## Searching among crystals that contain lanthanum for a chosen density

Here the search runs over 17 crystals that contain lanthanum: the aim is a density of 6.680 g/cm³, within 0.200 g/cm³, and each candidate is calculated on its own with PET-OMat-S in UPET.

For every candidate, the mean atomic mass is known in advance:

```
candidate,mean atomic mass (u)
La2ZnP2Te (P-6m2),89
La2TiBiO6 (Fm-3m),63
LaLuAl2O6 (R32),46
La2AlRu3 (R-3m),101
LaNi2SiGe (Fmm2),71
LaVO4 (I4_1/amd),42
La2VZnO6 (P4/mmm),49
LaMnFeIr2As12 (P-1),90
LaYO3 (P3m1),55
LaLuAl2O6 (P4/mmm),46
LaYGa2O6 (R32),46
La2WO6 (R-3),62
LaIn2N3 (P-3m1),68
LaNiAg (P-6m2),102
La2CuRhSb4 (P-4m2),116
LaAlSi (I4_1md),65
LaYRh6Sn4 (P6/mmm),110
```

Looking at earlier results for crystals that contain lanthanum, a higher mean atomic mass generally comes with a higher density. This trend, limited to crystals that contain lanthanum, shapes the search.

The first candidate is LaYRh6Sn4, with a density of 9.077 g/cm³.

Too high, so we turn to a lower mean atomic mass, choosing LaIn2N3 (68 u), which gives 7.687 g/cm³.

The last result is too high. Going to a lower mean atomic mass means La2VZnO6, with 49 u, and its result is 6.599 g/cm³.

With that result, the search has found its crystal, after three runs.